## Searching over biaxial strain in the (001) plane for a target mean nearest-neighbour distance in Co2NiPtGe8 (C2/m)

At which biaxial strain in the (001) plane does the mean nearest-neighbour distance of Co2NiPtGe8 (C2/m) come to 2.4586 Å, within 0.0007 Å? I answered this with PET-OMat-S calculations in UPET. The settings are limited to -0.8, 0, +0.8 and +1.6 %, so any run has to use one of them.

I began with a run at -0.8 % and got 2.4515 Å. At this point the result was too low. It is known that stretching a crystal usually moves its atoms apart, and that told me which side to search on. The next setting was +0.8 %, with a result of 2.4625 Å. Following a straight line through the last two runs leads to about +0.23 %. The nearest available setting, 0 %, gave 2.4589 Å. Since this lies within the tolerance, no further runs were needed. The search took three runs in total.